**Finding the pressure that gives TiNbAlRu (F-43m) its target density of states near the Fermi level**

The question for TiNbAlRu (F-43m) is at which pressure its density of states near the Fermi level reaches 1.35 states/eV per atom, within 0.01 states/eV per atom. We answer it with PBE calculations in FLEUR. The settings available for runs are 0, 2.5, 5, 7.5 and 10 GPa, and only those.

The first run, at 5 GPa, gives 1.28 states/eV per atom.
That is too low, and one run does not show which way to move, so the second run goes at 7.5 GPa. It gives 1.24 states/eV per atom.
From the last two runs, a linear estimate lands at about 0.6 GPa. The closest setting we can use is 0 GPa. Result: 1.35 states/eV per atom.
Good enough: it is inside the tolerance band around 1.35 states/eV per atom, so no further runs are needed.